Target: a lattice parameter a of 5.556 Å (tolerance 0.002 Å) for Li2BiSbS4 (Pmma), adjusted through the pressure. Method: PBE, GPAW. Calculations are available only at 0, 0.5, 1 and 1.5 GPa.

The search starts at 0 GPa, with a result of 5.588 Å. Because pressure usually shortens the lattice parameters and the present value is too high, setting 0.5 GPa was taken next. It gave 5.572 Å.

A linear estimate based on the last two runs gives about 1.00 GPa. Of the available settings, 1 GPa is closest. It yields 5.556 Å. The result agrees with the target of 5.556 Å within the tolerance, so no further runs were made.